The question considered here is which strain along [110] under uniaxial stress gives ZrN (rock salt) a maximum zone-centre phonon frequency without LO shift of 512.5 cm⁻¹, to within 0.9 cm⁻¹. It is answered with PBEsol calculations carried out in the unnamed plane-wave code. The set of settings at which calculations were possible is limited to -2.4, -1.6, -0.8 and 0 %.

A first run is made at 0 %, giving 500.6 cm⁻¹. A value that is too low at an extreme setting leaves only one direction open. Accordingly, -1.6 % was examined next, and it gave 512.9 cm⁻¹.

This lies within the tolerance around the target of 512.5 cm⁻¹, and the search ends after two runs. The runs, when interpolated, suggest that the value would equal 512.5 cm⁻¹ exactly at about -1.548 %.